**Tuning the volume per atom of AlIr (CsCl type) by varying the pressure**

The task is to find the pressure that gives AlIr (CsCl type) a volume per atom of 13.31 Å³ within 0.02 Å³. Each run is a vdW-DF-C09 calculation in SIESTA 5.4.2. The set of possible settings is fixed: 0, 2, 4, 6 and 8 GPa.

At 0 GPa, the first calculation gives 13.55 Å³.

So far the value is too high. The next setting follows from the fact that pressure lowers the volume per atom, which points to 4 GPa. Its result is 13.32 Å³.

That result is within the tolerance of the target, which ends the search.